For W2MoSe2S4 (P3m1), a band gap of 1.042 eV is wanted, with a tolerance of 0.007 eV. The strain along [0001] under uniaxial stress is changed from run to run, and the band gap is calculated each time with GFN1-xTB in tblite 0.8.0. Runs are restricted to a fixed set of settings, namely -2, -1, 0, +1 and +2 %.

A value of 1.084 eV is found in the first run, which is made at 0 %. So far the value is too high. One run is not enough to show which way to go, so the calculation is repeated at -2 %, giving 1.000 eV.

By a linear estimate through the last two points, about -1.0 % would be needed. The run is therefore made at -1 %, the nearest available setting, and gives 1.045 eV. The required accuracy has been reached, and the search is finished with three runs.